### A target Young's modulus among crystals of space group Cmmm

We want a crystal with a Young's modulus of 199.7 GPa, to within 4.0 GPa, from a list of 14 crystals of space group Cmmm. The calculations, with MEAM in LAMMPS 22 Jul 2025, go one candidate at a time. Previous calculations have established the volume per atom of every candidate. These values are collected in the following table.

| candidate | volume per atom (Å³) |
|---|---|
| MnFe2Co3 | 11.561 |
| Cu5Pt | 12.402 |
| MnCo2Ni5 | 11.126 |
| Cr5Co | 11.636 |
| FeCoNi6 | 11.116 |
| Fe7Co5Ni2 | 11.642 |
| CoNi3 | 10.977 |
| Fe7Co | 11.652 |
| Mn2FeNi9 | 11.278 |
| MnCo3 | 11.254 |
| FeCoNi2 | 11.266 |
| MnFe2Ni9 | 11.257 |
| Fe4Co3Ni | 11.620 |
| MnFe2Ni5 | 11.413 |

In earlier results for crystals of space group Cmmm, the volume per atom and the Young's modulus have mostly moved in opposite directions, so that a larger volume per atom meant a lower Young's modulus. The search follows this trend.

First in line is MnCo2Ni5, with a result of 216.9 GPa.

The last result lies above the target, which calls for a larger volume per atom. The candidate Mn2FeNi9, at 11.278 Å³, yields 200.7 GPa.

The target of 199.7 GPa has now been reached closely enough, and this crystal ends the search after two runs.